Among 11 crystals of space group P4mm, we look for a formation energy of -1.8368 eV/atom, allowing 0.1000 eV/atom. Candidates are calculated one after another with PET-MAD-S 1.6+D3(BJ) in UPET 0.3.1. Earlier calculations give the mean nearest-neighbour distance of each candidate, listed below.

| candidate | mean nearest-neighbour distance (Å) |
|---|---|
| Ca2SnPbF8 | 2.2392 |
| CsNa2CuSe2 | 2.6854 |
| Ba2SnPbH8 | 2.2412 |
| CsNa2CuS2 | 2.5741 |
| SrCa2SnF8 | 2.2285 |
| Sr2SnPbF8 | 2.2818 |
| Ca2H2BrCl | 2.5084 |
| Ba2SnPbF8 | 2.3433 |
| Ba2SnPbCl8 | 2.8344 |
| Ca2CdSnF8 | 2.2048 |
| CsNa2CuTe2 | 2.8764 |

Since earlier results for crystals of space group P4mm mostly pair a larger mean nearest-neighbour distance with a higher formation energy, we choose candidates accordingly. Starting with CsNa2CuSe2, we obtain a formation energy of -0.7022 eV/atom. The value is above the target. The next candidate should have a smaller mean nearest-neighbour distance. CsNa2CuS2 has 2.5741 Å, and it gives -0.7584 eV/atom. The result is above the target. Next is Ba2SnPbF8, with a smaller mean nearest-neighbour distance of 2.3433 Å, giving -3.3937 eV/atom. Fitting a straight line to the last two results gives a mean nearest-neighbour distance near 2.4797 Å. Running Ca2H2BrCl, at 2.5084 Å, yields -1.7244 eV/atom. The search ends without a hit. Going by the results so far and the rule we followed, the mean nearest-neighbour distance of the wanted crystal should lie between 2.3433 Å and 2.5084 Å. None of the untried candidates meets this. For reference, the nearest result was -1.7244 eV/atom, for Ca2H2BrCl.